### A target density among crystals with the antifluorite structure

Candidates: 12 crystals with the antifluorite structure. Target density: 4.09 g/cm³, within 0.20 g/cm³. Method: PET-OMat-S in UPET, one candidate at a time.

Below, each candidate appears with its known mean atomic mass.

\begin{tabular}{lr}
\hline
candidate & mean atomic mass (u) \\
\hline
Cu2Se & 68.7 \\
K2S & 36.8 \\
Al2Pb & 87.1 \\
Ti2Co & 51.6 \\
Na2O & 20.7 \\
In2Pb & 145.6 \\
Mg2Si & 25.6 \\
Al2Co & 37.6 \\
Rb2Te & 99.5 \\
Ni2Si & 48.5 \\
Al2Ir & 82.1 \\
Pd2Si & 80.3 \\
\hline
\end{tabular}

Among crystals with the antifluorite structure, a higher mean atomic mass mostly goes with a higher density. Earlier results show this. The choice of candidate follows it. The first candidate is K2S. Its density comes out at 1.76 g/cm³. This undershoots. The search turns to Cu2Se, whose mean atomic mass is higher at 68.7 u. The result is 6.92 g/cm³. Linear estimate for the mean atomic mass: about 51.2 u. Nearest remaining candidate: Ti2Co, at 51.6 u. Result: 5.30 g/cm³. By a linear estimate, the target lies near a mean atomic mass of 38.8 u. The next candidate is Al2Co (37.6 u), the closest left. It gives 4.14 g/cm³. This is the crystal sought. The search ends.